The aim is to find, among 10 crystals of space group Cmmm, one with a longitudinal speed of sound of 5.89 km/s ± 0.10 km/s. Candidates are calculated one by one with PBE in VASP 6.6.1. The volume per atom of each candidate is known from earlier calculations:

```
candidate	volume per atom (Å³)
IrWO4	11.34
Mg5ZnO6	9.69
Na6BrCl5	23.72
YTaO4	13.53
ScTaN2O	16.58
HfTaNb2C4	11.53
V4CN3	8.83
Mg5ZnSe6	20.63
Sc2GaInN4	11.57
Mg5ZnS6	17.63
```

Earlier data on crystals of space group Cmmm show a trend. A larger volume per atom mostly comes with a lower longitudinal speed of sound. First candidate: Na6BrCl5. Result: 4.26 km/s. Too low. Next is Mg5ZnS6, whose volume per atom is smaller at 17.63 Å³. The result is 6.95 km/s. A straight line through the last two results puts the target at a volume per atom of about 20.03 Å³. Of those left, Mg5ZnSe6 is nearest, with 20.63 Å³. It gives 5.13 km/s. The search ends without a match. Based on the results so far and the search rule, the wanted crystal should have a volume per atom between 17.63 Å³ and 20.63 Å³. No untried candidate falls in that range. The closest result was for Mg5ZnSe6, at 5.13 km/s.